We search among 10 crystals of space group Fm-3m for one with a maximum zone-centre phonon frequency without LO shift of 323 cm⁻¹ within 30 cm⁻¹, computing one candidate after the other with PET-MAD-S 1.6+D3(BJ) in UPET. The table below lists the mean nearest-neighbour distance for each candidate, taken from earlier calculations.

| candidate | mean nearest-neighbour distance (Å) |
|---|---|
| Cs2TaNbS6 | 2.6421 |
| Rb2TaNbS6 | 2.6238 |
| V2CdO6 | 1.9316 |
| Cs2SnI6 | 3.1444 |
| Cs2PdBr6 | 2.7719 |
| Na2TaNbS6 | 2.5980 |
| Ba2TaBiO6 | 2.2245 |
| K2TaNbS6 | 2.6118 |
| Ca2ZrSnO6 | 2.1860 |
| Rb2PtI6 | 2.9688 |

We let earlier results guide the choice: for crystals of space group Fm-3m, the maximum zone-centre phonon frequency without LO shift is mostly lower where the mean nearest-neighbour distance is larger.

Na2TaNbS6 comes first. Its maximum zone-centre phonon frequency without LO shift is 494 cm⁻¹. The value lies above the target, so the next candidate has a larger mean nearest-neighbour distance: Cs2PdBr6 at 2.7719 Å, giving 252 cm⁻¹. Fitting a straight line to the last two results places the target at a mean nearest-neighbour distance of about 2.7209 Å. Cs2TaNbS6, at 2.6421 Å, is the closest of those left, and its result is 446 cm⁻¹. To meet the target of 323 cm⁻¹, the wanted crystal should have a mean nearest-neighbour distance between 2.6421 Å and 2.7719 Å, as the rule and the results so far indicate. No candidate that remains untried lies there. The search ends with Cs2PdBr6 nearest, at 252 cm⁻¹.